The aim is to find the biaxial strain in the (11-20) plane at which the density of NbCrAlC (P-6m2) reaches 5.83 g/cm³, within 0.01 g/cm³. This is determined by calculations with r2SCAN in GPAW. No settings other than 0, +0.8, +1.6 and +2.4 % are accessible to calculation.

Starting at 0 %, the calculation gives 5.96 g/cm³.

At this stage the result was too high. It is known that stretching a crystal usually lowers its density. Accordingly, the search moved to +1.6 %, where the calculated value was 5.83 g/cm³.

As this is within the tolerance of the target value, no further runs were made. The search required two runs.